I looked for the strain along [100] under uniaxial stress at which IrO2 (rutile) has a uniaxial stress of 1.77 GPa, within 0.20 GPa. The runs used OFR2 in VASP 6.6.1. Keep in mind that the settings are limited to -2, -1, +1 and +2 %.

I began with a run at −2 %. It came out at −1.64 GPa. So far the value is too low. Since more stretching needs more tensile stress, the next setting should be −1 %. It gives −0.84 GPa. Drawing a straight line through the last two points gives about +2.3 %. The closest I could run was +2 %, which gave 1.80 GPa. This lies within the tolerance of the target. The search took three runs.

Here are all the runs, in the order I made them.

| strain (%) | uniaxial stress (GPa) |
|---|---|
| −2 | −1.64 |
| −1 | −0.84 |
| 2 | 1.80 |